Aim: among 14 crystals of three elements, find one with a minimum direct gap of 1.9 eV, within 0.2 eV. Candidates are calculated one by one with revPBE in GPAW 26.7.0. Before these calculations, each structure was relaxed using PBEsol.

The table lists the mean atomic mass of each candidate, which is already known.

```
candidate	structure	mean atomic mass (u)
K2SeBr6	Fm-3m	71
TaNbO5	Pm	51
ZnSnSe2	P3m1	86
WSnO5	Pmm2	55
CsRb3Se6	Cm	86
AlGaO3	R3c	29
Li2SO4	Cmcm	16
YAuTe2	P3m1	135
GaInN2	R-3m	53
Li2PdO2	Immm	30
Mg2CdO3	P6_3mc	35
CsBrF6	R-3	41
TlBiI4	Cmmm	153
In3BN4	Pm	51
```

Among crystals of three elements, a higher mean atomic mass has mostly gone with a smaller minimum direct gap in earlier results. The search uses this as a guide, within crystals of three elements. The first candidate is TaNbO5, with a minimum direct gap of 2.5 eV. Above the target, so the search moves to a higher mean atomic mass. K2SeBr6, with 71 u, gives 1.9 eV. This crystal is the one sought. The search is complete after two runs.